Lattice parameter a of ScVSbP (P6_3mc) as a function of pressure

Target: a lattice parameter a of 3.447 Å for ScVSbP (P6_3mc), to within 0.009 Å. Variable: pressure. Calculations: PBE, GPAW 26.7.0. Calculations are available only at 0, 5, 10, 15 and 20 GPa.

The search begins at 0 GPa with a result of 3.636 Å.

It is known that pressure usually shortens the lattice parameters. As the value so far is too high, the search continued with 5 GPa. The result was 3.579 Å.

A straight line through the last two results puts the target near 16.6 GPa. At 15 GPa, the nearest setting available, the value is 3.489 Å.

A straight line through the last two runs reaches the target at about 19.7 GPa. The nearest available setting is 20 GPa, which gives 3.451 Å.

This is within the tolerance of the target, and the search ends.